To find the biaxial strain in the (010) plane at which the density of Ti2Al3Cu (Cm) is 4.35 g/cm³, within 0.01 g/cm³, I ran a series of calculations with r2SCAN in VASP 6.6.1. Bear in mind that the calculations can be set up at -1.5, -0.75, 0, +0.75 and +1.5 % and at no other settings.

At +0.75 %, the first calculation came out at 4.37 g/cm³.

Since the value was too high and stretching a crystal usually lowers its density, the sensible next step was +1.5 %. It gave 4.35 g/cm³. Since this lies within the tolerance, the search was complete after two runs.